For GaInN2 (Cm), the biaxial strain in the (010) plane is sought that brings the density to 6.555 g/cm³, within 0.010 g/cm³, using PBEsol calculations in Quantum ESPRESSO. The accessible settings are limited to -1.2, 0, +1.2 and +2.4 %.

At 0 %, the first run yields 6.651 g/cm³. The value so far is too high. Since stretching a crystal usually lowers its density, the next run uses +1.2 %, which gives 6.549 g/cm³. The value falls within the tolerance, and no further runs are needed.